We search 12 crystals that contain tellurium for one with a band gap of 0.27 eV, give or take 0.04 eV, running r2SCAN in VASP for one candidate at a time. Before these calculations, another method, PBEsol, relaxes the crystal structures. We already have the mean atomic mass of each candidate, listed here:

```
candidate    structure  mean atomic mass (u)
Zn4Te2SeS           Cm                 78.47
AgInTe2           R-3m                119.47
CrWMoTeO12          P4                 40.71
ZrMoTe8           P422                120.80
RuSbTe          P2_1/c                116.81
MgTe          wurtzite                 75.95
BiSb3Te4Se2       Imm2                124.26
Lu3Te3N          P-62m                131.67
GaAuTeSe          P3m1                118.32
LiBiTeSe        Pmn2_1                105.62
WMo2TeO12           P4                 43.46
GeSnTeSe          P4mm                 99.48
```

Among crystals that contain tellurium, a higher mean atomic mass mostly goes with a smaller band gap, according to earlier results. The search uses this to pick candidates.

The calculation for RuSbTe, our first pick, gives 0.76 eV. Too high. We pick Lu3Te3N with a higher mean atomic mass of 131.67 u and obtain 0.29 eV. That matches 0.27 eV, and the search ends with this crystal after two runs.